The goal is to find, among 11 crystals that contain selenium, one with an effective hole mass of 0.47 mₑ ± 0.01 mₑ. Each candidate is calculated with PBE in SIESTA. Before these calculations, all structures had been relaxed with PBEsol.

Earlier calculations give the following values of minimum direct gap for the candidates.

```json
[
  {"candidate": "Mg2ZnCd4Se7", "structure": "R3m", "minimum direct gap (eV)": 1.13},
  {"candidate": "Pb6SeS5", "structure": "P-6m2", "minimum direct gap (eV)": 1.28},
  {"candidate": "ZnCdSeS", "structure": "P3m1", "minimum direct gap (eV)": 0.76},
  {"candidate": "Mg2Hg2TeSe3", "structure": "Pm", "minimum direct gap (eV)": 0.42},
  {"candidate": "Cd5Te4Se", "structure": "R3m", "minimum direct gap (eV)": 0.59},
  {"candidate": "Zn3Cd2SeS4", "structure": "R3m", "minimum direct gap (eV)": 1.58},
  {"candidate": "MgAl2Se2S2", "structure": "I4_1md", "minimum direct gap (eV)": 1.93},
  {"candidate": "Mg5TeSe2S2", "structure": "I4mm", "minimum direct gap (eV)": 1.83},
  {"candidate": "Pb5TeSe2S2", "structure": "I4mm", "minimum direct gap (eV)": 0.43},
  {"candidate": "Cd4TeSeS2", "structure": "Cm", "minimum direct gap (eV)": 0.64},
  {"candidate": "CdPbSeS", "structure": "R3m", "minimum direct gap (eV)": 1.74}
]
```

Earlier results for crystals that contain selenium show that those with a larger minimum direct gap mostly have a larger effective hole mass. This guides the choice of the next candidate.

1. We start with ZnCdSeS. Its effective hole mass comes out as 0.34 mₑ.
2. Too low. The next candidate, Pb6SeS5, has a larger minimum direct gap of 1.28 eV and gives 0.26 mₑ.
3. The result for Pb6SeS5 moved away from the target, against the rule of thumb, so the minimum direct gap is not all that counts. Since the value is too low, we choose MgAl2Se2S2, whose minimum direct gap is larger at 1.93 eV. The result is 0.48 mₑ.

This crystal meets the target of 0.47 mₑ within tolerance, so the search stops.